We look for the biaxial strain in the (010) plane at which ZrTi3O8 (Cmmm) has a minimum direct gap of 2.068 eV. A deviation of up to 0.004 eV is accepted. The calculations use vdW-DF in SIESTA 5.4.2. The structures used here were not relaxed with the same method. Their relaxation had been done with PBE. The available settings are limited to -2.4, -1.6, -0.8 and 0 %.

The search starts at 0 %. The result is 2.011 eV. The first run was made at a setting at one end of the range, and its value was too low, so only settings on one side remain. The next run therefore uses -0.8 %, which gives 2.041 eV. A straight line through the two latest runs suggests about -1.52 %. The run is made at -1.6 %, the closest available setting. It gives 2.069 eV. With 2.069 eV at -1.6 %, the target is met. The search took three runs.

All runs from this section appear in the table below. They are given in the order in which they were made.

```
strain (%)  minimum direct gap (eV)
0                             2.011
-0.8                          2.041
-1.6                          2.069
```